The target is a mean nearest-neighbour distance of 2.5492 Å for Ta2S5 (C2/m), within 0.0070 Å. The corresponding share of S replaced by Se is located by a sequence of vdW-DF-cx calculations in SIESTA 5.4.2. Calculations can be carried out only at 0, 20, 60, 80 and 100 %.

The search begins at 0 %, where the value is 2.4057 Å. The search began at an extreme of the available settings. The value obtained there was too low, which leaves only settings on one side. Of these, 60 % is taken next and gives 2.4636 Å. The last step was in the correct direction but too small. A further step to 80 % yields 2.5053 Å. Since the last step moved towards the target without reaching it, the setting is advanced further, to 100 %, where the value is 2.5448 Å. With this result inside the tolerance, the search ends.

The table below lists every run from the preceding description, ordered by time of execution.

| share replaced (%) | mean nearest-neighbour distance (Å) |
|---|---|
| 0 | 2.4057 |
| 60 | 2.4636 |
| 80 | 2.5053 |
| 100 | 2.5448 |